I search 9 crystals of space group Pmn2_1 that contain nitrogen for a Debye temperature of 435.4 K, within 4.0 K. Each candidate gets its own MACE-MPA-0 calculation in MACE. The table below lists the mean nearest-neighbour distance of each candidate from earlier calculations.

```
candidate,mean nearest-neighbour distance (Å)
Ga2PN,2.094
AlGaPN,2.045
HfTiN,2.147
ZrHfN,2.248
Al2PN,2.043
ZrRuN,2.123
HfTaN,2.199
ZrVN,2.071
ScInN2,2.127
```

For crystals of space group Pmn2_1 that contain nitrogen, earlier results show the Debye temperature mostly falling as the mean nearest-neighbour distance rises. I use this to pick the next candidate.

First comes ZrRuN. Its Debye temperature is 333.4 K.

That is too low, so I take a crystal with a smaller mean nearest-neighbour distance next: AlGaPN, whose mean nearest-neighbour distance is 2.045 Å. It gives 449.2 K.

Too high, so I move to a larger mean nearest-neighbour distance. ZrVN has 2.071 Å and comes out at 434.4 K.

It falls within the tolerance, so this crystal is the one, found after three runs.